## Y (hcp): matching a target c-axis product of resistivity and mean free path by varying the pressure

The task was to set the pressure so that Y (hcp) had a c-axis product of resistivity and mean free path of 6.349 ×10⁻¹⁶ Ω m², within 0.050 ×10⁻¹⁶ Ω m². Calculations with PBE in VASP answered it. Runs were possible only at 0, 2, 4 and 8 GPa.

We started at 8 GPa. The result was 5.382 ×10⁻¹⁶ Ω m². The first run sat at the edge of the available settings, and its value came out too low. That left one side to search. 4 GPa came next and gave 5.825 ×10⁻¹⁶ Ω m².

From the last two runs, a straight line gave about −0.7 GPa. We took 0 GPa, the closest available. It gave 6.381 ×10⁻¹⁶ Ω m². The target was 6.349 ×10⁻¹⁶ Ω m², and this result fell within the tolerance. The search ended.